Setting the volume per atom of ZrHfCN (Pm) by strain along [010] under uniaxial stress

The volume per atom of ZrHfCN (Pm) depends on the strain along [010] under uniaxial stress. Target: 12.118 Å³, tolerance 0.010 Å³. Each run is a PBEsol calculation in Quantum ESPRESSO 7.5. Results can be obtained only for -1, 0, +1 and +2 %.

At 0 %, the first calculation gives 12.043 Å³. It is known that stretching a crystal usually gives it more volume. The value is too low, so +2 % is the next setting. It gives 12.181 Å³.

A straight line through the last two runs reaches the target at about +1.1 %. The nearest available setting is +1 %. It gives 12.112 Å³. The run at +1 % gives 12.112 Å³. This is within tolerance. Done in three runs.